Problem: at which biaxial strain in the (100) plane does the strain normal to the plane of TaNb3O8 (C222) reach -0.729 %, within 0.100 %? Calculations with PET-OMat-S in UPET answer this. The setting must be one of -2, -1, +1 and +2 %, as no other runs are possible.

The first run, at -1 %, gives 0.704 %. Next step: +2 %, chosen because the value is too high and a crystal that is stretched in a plane usually gets thinner across it. This run gives -1.479 %. A straight line through the last two runs reaches the target at about +1.0 %. The nearest available setting is +1 %, which gives -0.755 %. Since this lies within the tolerance of the target value, no further runs are needed.